For CaB6 (Pm-3m), the biaxial strain in the (110) plane is sought at which the volume per atom equals 10.459 Å³ to within 0.020 Å³. The calculations use rVV10 in the unnamed code. The runs are restricted to the settings 0, +0.8, +1.6 and +2.4 %. Intermediate values cannot be computed.

The first run, at +0.8 %, gives 10.250 Å³.

The value obtained is too low. Physically, stretching a crystal usually gives it more volume. The search accordingly proceeds to +2.4 %, with a result of 10.459 Å³. The target is 10.459 Å³, and this result falls within the tolerance. The search ends after two runs.